**Transverse strain of MgZnO2 (Cm) as a function of strain along [100] under uniaxial stress**

Calculations with PET-OMat-S in UPET 0.3.1 are used to find the strain along [100] under uniaxial stress at which MgZnO2 (Cm) attains a transverse strain of -0.64 %, to within 0.06 %. Runs can be carried out at -2, -1, +1 and +2 %, and at no other setting.

The first run, at +1 %, gives -0.31 %.

It is known that a crystal that is stretched in one direction usually shrinks across it. As the result so far is too high, the search moves to +2 %, where the value is -0.62 %. This is within the tolerance, and the search ends after two runs.